**Biaxial strain in the (001) plane as a control on the density of AlInAs2 (P-4m2)**

The aim is to find the biaxial strain in the (001) plane at which AlInAs2 (P-4m2) attains a density of 4.503 g/cm³, to within 0.008 g/cm³. Calculations with PBE in GPAW provide the answer. Runs are available at 0, +1, +2 and +3 % and at no other settings.

We begin at 0 % and obtain 4.608 g/cm³. The value so far is too high. Since stretching a crystal usually lowers its density, the search moves to +2 %, which gives 4.523 g/cm³.

We continue in the same direction to +3 %, since the last step did not go far enough. It gives 4.485 g/cm³. The search ends without a match. Settings +2 % and +3 % bracket the target of 4.503 g/cm³, yet both miss it by more than the tolerance. The nearer result belongs to +3 %, at 4.485 g/cm³, and a straight line through the two results crosses the target at about +2.5 %.